Here we have 13 crystals that contain tellurium, and we look for one with a formation energy of −0.64 eV/atom, within 0.03 eV/atom. The formation energy is calculated for one candidate at a time with PBE+D3(BJ) in VASP. Here is the mean nearest-neighbour distance for each candidate, as found in earlier calculations:

```
candidate      structure  mean nearest-neighbour distance (Å)
BiSb3Te6            R-3m                                 3.04
Al2Bi2Te3           R-3m                                 2.85
Hf2Sn2Te4SeS3         Pm                                 2.67
Sb10Te3             R-3m                                 2.97
InTe                 R3m                                 2.83
Ta2Te3Se            P3m1                                 2.72
Bi2Sb2Te5Se          R3m                                 3.04
TaMoTe2S2          P-6m2                                 2.60
Mo2TeS3             Imm2                                 2.45
NiTe2          CdI2 type                                 2.58
HfTeSe             P-3m1                                 2.73
TiVTe4              P2/m                                 2.71
Sb3TeSe2           P-3m1                                 2.89
```

Earlier results for crystals that contain tellurium show that those with a larger mean nearest-neighbour distance mostly have a higher formation energy. We use this to guide our choice.

Our first candidate, Bi2Sb2Te5Se, gives −0.21 eV/atom.

Since the result is too high, the next candidate should have a smaller mean nearest-neighbour distance. We take HfTeSe (2.73 Å) and get −0.92 eV/atom.

Following a straight line through the two latest results, we want a mean nearest-neighbour distance near 2.85 Å. Al2Bi2Te3, with 2.85 Å, is the closest one left. It gives −0.23 eV/atom.

The linear estimate from the last two results is a mean nearest-neighbour distance of about 2.78 Å. Among those left, InTe is nearest at 2.83 Å, and its result is −0.27 eV/atom.

Here the search comes to an end without a hit. To see why, look at the range: based on what we have computed and the rule behind the search, the mean nearest-neighbour distance should sit between 2.73 Å and 2.83 Å. Every candidate still left lies outside it. Of the crystals we did compute, HfTeSe came closest, with −0.92 eV/atom.